# Matching a desired Fermi velocity within crystals of two elements

To find which of 11 crystals of two elements has a Fermi velocity of 9.014 ×10⁵ m/s within 0.300 ×10⁵ m/s, calculations with PBEsol in GPAW were carried out candidate by candidate.

For each candidate, the mean nearest-neighbour distance is known from previous calculations and is shown in the table below.

| candidate | mean nearest-neighbour distance (Å) |
|---|---|
| InAg (R-3m) | 2.922 |
| Fe3Ni (P4/mmm) | 2.441 |
| Cr3Ge (Cu3Au type) | 2.561 |
| Al3Ir (Cu3Au type) | 2.721 |
| VN (wurtzite) | 1.853 |
| CaSi2 (CdI2 type) | 2.591 |
| SrLi (CsCl type) | 3.633 |
| ZnPt (NiAs type) | 2.550 |
| HfP (rock salt) | 2.596 |
| MnCo (Cmmm) | 2.410 |
| MnSe (zinc blende) | 2.520 |

The selection was guided by earlier results for crystals of two elements, in which a larger mean nearest-neighbour distance is mostly accompanied by a higher Fermi velocity.

1. First, Al3Ir was calculated, yielding a Fermi velocity of 9.364 ×10⁵ m/s.
2. A crystal with a smaller mean nearest-neighbour distance was needed after this high value, and HfP, at 2.596 Å, was calculated, giving 8.883 ×10⁵ m/s.

With this, the sought crystal was found after two runs in total.